Which of 12 crystals that contain lutetium has a band gap of 3.992 eV, within 0.200 eV? We calculate the band gap for one candidate at a time, using LAK in VASP. The relaxation of the structures was done beforehand, with PBEsol.

Below is the known mean atomic mass for each candidate.

```
candidate,structure,mean atomic mass (u)
Lu2SO2,P-3m1,82.8
LuYScAlO6,R3,43.2
LuH3O3,P6_3,32.3
LiLu4InS8,F-43m,77.0
LuNi2B2C,I4/mmm,54.3
Lu3AlO6,Pm,64.8
LuNbO4,P-4m2,55.3
Lu2AlGaO6,R3,54.3
Lu2Y,R-3m,146.3
LuYAl2O6,R3,41.4
Lu2AlGaO6,Cm,54.3
LuPO4,I4_1/amd,45.0
```

For crystals that contain lutetium, earlier results show that the mean atomic mass and the band gap mostly move in opposite ways. So a higher mean atomic mass points to a smaller band gap. I chose candidates with this in mind.

First we calculate Lu2Y. It gives 0.000 eV. The value is too low, so the next crystal needs a lower mean atomic mass. We try Lu2SO2 (82.8 u) and get 3.887 eV. It meets the target within the tolerance. The search needed two runs to find this crystal.